Among 11 crystals that contain silicon, we look for a minimum direct gap of 4.4 eV within 0.2 eV, running PBEsol calculations in PySCF for one candidate at a time. These calculations start from structures that we relax beforehand with PBE.

Below, we list the mean atomic mass of each candidate, available before the search.

| candidate | mean atomic mass (u) |
|---|---|
| SiGe (wurtzite) | 50 |
| HfTiSi2O8 (I-4m2) | 34 |
| SiO2 (P4_2/mnm) | 20 |
| Si9Pb (I-4) | 46 |
| ZrHfSi2O8 (Cmm2) | 38 |
| Si3Ge (P-4m2) | 39 |
| Si9Ge5 (C2) | 44 |
| HfSi2SnO8 (I-4m2) | 40 |
| SiGe (Pmma) | 50 |
| Si5Sn3 (C2/c) | 62 |
| HfSiO4 (Cmmm) | 45 |

Among crystals that contain silicon, a higher mean atomic mass mostly goes with a smaller minimum direct gap, according to earlier results. The search uses this to pick candidates. Our first calculation, for SiGe (Pmma), yields a minimum direct gap of 0.3 eV. The last value lies below the target, so the next candidate needs a lower mean atomic mass. We choose HfTiSi2O8 (34 u), which gives 2.6 eV. A linear estimate from the last two results suggests a mean atomic mass of roughly 21 u. The closest remaining candidate is SiO2, with 20 u, whose calculation yielded 4.9 eV. With three runs complete, we find no crystal that meets the goal of 4.4 eV. The data and the guiding rule call for a mean atomic mass from 20 u to 34 u, and no untried candidate lies in that window. The closest we get is 4.9 eV, for SiO2.